# Screening of single layers by ionisation energy

The aim is to find, among 10 single layers, one with an ionisation energy of 5.95 eV within 0.04 eV. Candidates are calculated one after the other with r2SCAN in GPAW. The crystal structures were relaxed beforehand with r2SCAN+rVV10. Earlier calculations give the band gap for every candidate, as shown in the following table.

```
candidate  band gap (eV)
SiC                  2.9
WS2                  2.0
SnPS3                1.9
Ge4TeSe3             1.3
CdI2                 2.9
BN                   5.2
HfSnO3               3.9
PtTeSe               0.7
Ag2WSe4              1.3
MoTe2                1.2
```

Among single layers, a larger band gap has mostly gone with a higher ionisation energy in earlier results, and the search uses this as a guide. Starting with CdI2, the result is 6.63 eV. The value is too high, so we turn to Ge4TeSe3, whose band gap is smaller at 1.3 eV. Its result is 4.62 eV. From a straight line through the two latest results, the target corresponds to a band gap of roughly 2.4 eV. Among the remaining crystals, WS2 (2.0 eV) is closest. Its result is 5.94 eV. This result lies within the tolerance, so this crystal is the one looked for.